The question is which of 13 crystals that contain sulfur comes within 0.04 eV/atom of a formation energy of −0.74 eV/atom. Calculations with LDA in VASP 6.6.1 check one candidate at a time.

The table gives the known mean atomic mass of each candidate.

| candidate | mean atomic mass (u) |
|---|---|
| GeSnTe2S2 (Pm) | 85 |
| Hg7Te5SeS (Cm) | 154 |
| Bi4Se3S3 (P2/m) | 117 |
| MgZnCd4S6 (Pm) | 61 |
| CaMoS2Cl (I-4m2) | 47 |
| In2TeS (Ama2) | 97 |
| Cr2S3 (R-3) | 40 |
| Li2S (antifluorite) | 15 |
| SiPbS4 (P-4m2) | 61 |
| Mg5Te4S (R3m) | 66 |
| GaAgSO (R3m) | 56 |
| CdHgSeS (P3m1) | 106 |
| Cd4SnSeS4 (I-4m2) | 78 |

Earlier results for crystals that contain sulfur show a trend: the mean atomic masses and formation energies mostly rise together. This trend steers the choice of the next candidate.

For Bi4Se3S3, the first candidate, the calculation gives −0.40 eV/atom. That is too high, so the next candidate has a lower mean atomic mass: GeSnTe2S2, at 85 u. It gives −0.17 eV/atom. For GeSnTe2S2, the value moves the wrong way. The mean atomic mass alone does not settle the outcome. Since the value is too high, we choose Cr2S3, whose mean atomic mass is lower at 40 u. Its result is −0.76 eV/atom. This is the crystal sought. The search takes three runs in all.